In this part we want to find the share of P replaced by As at which the transverse speed of sound of SnP (rock salt) reaches 2.48 km/s, within 0.02 km/s. To answer this we ran calculations with PBE in the unnamed plane-wave code. Our choice was restricted to the settings we could actually run, which were 0, 25, 50, 75 and 100 %.

The first run, at 75 %, gives 2.33 km/s. Since this is too low and we do not yet know which way the value changes, we also ran 25 %, which gives 2.49 km/s. That lies within the tolerance of the target, so no more runs are needed. If we interpolate between our runs, the value would be exactly 2.48 km/s at roughly 28.1 %.